## Finding the biaxial strain in the (001) plane that gives Li2AlGaO4 (C2/m) the wanted minimum direct gap

To find out at which biaxial strain in the (001) plane the minimum direct gap of Li2AlGaO4 (C2/m) equals 4.617 eV within 0.020 eV, a series of PBE runs was made in Quantum ESPRESSO 7.5. Runs exist for 0, +1, +2 and +3 % and for no other settings.

The first run, at 0 %, gives 4.841 eV. An extreme setting was tried first. The value there is too high. Only one direction is left open. Setting +2 % is run next. It yields 4.611 eV.

This is close enough to the target of 4.617 eV, and the search ends after two runs. An interpolation between the runs puts the exact value of 4.617 eV at about +1.95 %.